Maximum gap near the Fermi level of point defects in crystals that contain zinc: search for a target value

Which of 13 point defects in crystals that contain zinc has a maximum gap near the Fermi level of 1.126 eV, within 0.070 eV? The maximum gap near the Fermi level is calculated with PBEsol in VASP, one candidate at a time.

Earlier calculations give the distance to the site's neighbours for every candidate, as listed below.

| candidate | crystal structure | defect | mean distance to neighbours (Å) |
|---|---|---|---|
| ZnCdTe2 | R3m | Al-doped, −3% biaxial strain in the (0001) plane, cell of 28 atoms | 2.650 |
| ZnSe2 | Pa-3 | As-doped, cell of 24 atoms | 2.481 |
| MgZnSiO4 | Cm | Ga-doped, cell of 28 atoms | 1.868 |
| MgZn2O3 | Cm | Al-doped, cell of 36 atoms | 1.802 |
| Zn2TeSe | P3m1 | Cd-doped, cell of 36 atoms | 2.687 |
| MgZnO2 | R3m | Y-doped, cell of 32 atoms | 2.122 |
| Mg5ZnO6 | C2/m | Al-doped, cell of 24 atoms | 1.999 |
| ZnSnO3 | R3c | Al-doped, cell of 40 atoms | 1.961 |
| MgZn4CdO6 | Pmm2 | Mn-doped, cell of 24 atoms | 2.004 |
| MgZn5O6 | Cm | Li-doped, cell of 36 atoms | 1.980 |
| Zn3Al2S6 | R3 | As-doped, cell of 33 atoms | 2.338 |
| Zn6TeSe3S2 | Pm | P-doped, cell of 24 atoms | 2.296 |
| ZnS | R3m | 20% Ga | 2.362 |

Among point defects in crystals that contain zinc, a larger distance to the site's neighbours has mostly gone with a smaller maximum gap near the Fermi level in earlier results. The search uses this to pick the next candidate.

Al-doped ZnSnO3 comes first and gives a maximum gap near the Fermi level of 1.442 eV. This is too high, so a crystal with a larger distance to the site's neighbours is next: Y-doped MgZnO2, at 2.122 Å. It gives 1.142 eV. This crystal satisfies the target, and no further candidates are needed.